For Sr2ZrTiO6 (I4/m), the biaxial strain in the (110) plane is sought that gives a strain normal to the plane of −1.532 % to within 0.200 %. Each setting is evaluated with PBE in Quantum ESPRESSO 7.5. Runs can be carried out at -3, -1.5, +1.5 and +3 %, and at no other settings.

At −1.5 %, the initial calculation yields 0.970 %.
As the result is too high and a crystal that is stretched in a plane usually gets thinner across it, the search moves to +3 %. That run gives −1.620 %.
That value is acceptable, and the search is complete.
Between the runs, interpolation gives about +2.85 % as the setting for exactly −1.532 %.